# Controlling the density of ZrHfMo2C4 (C2/m) with the biaxial strain in the (001) plane

The question is at which biaxial strain in the (001) plane the density of ZrHfMo2C4 (C2/m) reaches 9.332 g/cm³, within 0.010 g/cm³. I answered it with MACE-MPA-0 calculations in MACE. Calculations can only be done at -2.4, -1.6, -0.8 and 0 %.

Starting at -1.6 %, the result is 9.417 g/cm³. So far the value is too high. The next setting follows from the fact that stretching a crystal usually lowers its density, which points to 0 %. Its result is 9.243 g/cm³. Drawing a straight line through the last two results gives roughly -0.82 %. The next run is at -0.8 %, the nearest available setting, and gives 9.331 g/cm³. The value is acceptably close to 9.332 g/cm³, so no further runs are needed.